### Selecting from crystals that contain hafnium by band gap

Among 10 crystals that contain hafnium, we seek a band gap of 2.63 eV, allowing a deviation of 0.20 eV. Calculations with r2SCAN+rVV10 in VASP proceed one candidate at a time. All structures enter these calculations after a prior relaxation with PBE. We know the mean atomic mass of all candidates in advance, as the table below shows.

```
candidate,structure,mean atomic mass (u)
HfWO2,P-6,98.58
ZrHfSiGeO8,I-4m2,41.54
KHf2BiO6,Pmm2,70.11
HfTiO4,P-4m2,48.39
Ba2HfTiO6,Pmm2,59.70
Hf2NbN3,P-3m1,81.98
Hf4CN3,Pm-3m,96.00
HfWS4,I-4,81.76
Zr3HfC4,I4/mmm,62.53
ZrHf3O8,P-4m2,62.89
```

The choice of the next candidate follows a trend seen in earlier results for crystals that contain hafnium: a higher mean atomic mass mostly comes with a smaller band gap.

1. We take Hf4CN3 first and obtain a band gap of 0.00 eV.
2. Too low a value calls for a lower mean atomic mass. With 81.76 u, HfWS4 fits, and its calculation yields 0.00 eV.
3. Since the result falls short of the target, the next candidate has a lower mean atomic mass. We take Ba2HfTiO6 (59.70 u) and find 2.75 eV.

The crystal therefore satisfies the condition, and the search stops here.